We want the strain along [010] under uniaxial stress at which Ag2GeS3 (Cmc2_1) has a volume per atom of 21.50 Å³, give or take 0.01 Å³. To find it we run PBEsol calculations with VASP. What we have to work with is a fixed set of settings, namely -3.6, -2.4, -1.2 and 0 %.

The first run is at 0 %, and it comes out at 21.55 Å³. What we have so far is too high. Physics helps here: stretching a crystal usually gives it more volume. Following that, the next setting is -2.4 %, and it gives 21.44 Å³. A straight line through the last two runs reaches the target at about -1.1 %. The nearest setting we can use is -1.2 %, and it gives 21.50 Å³. This lands close enough to 21.50 Å³, so we are done after three runs.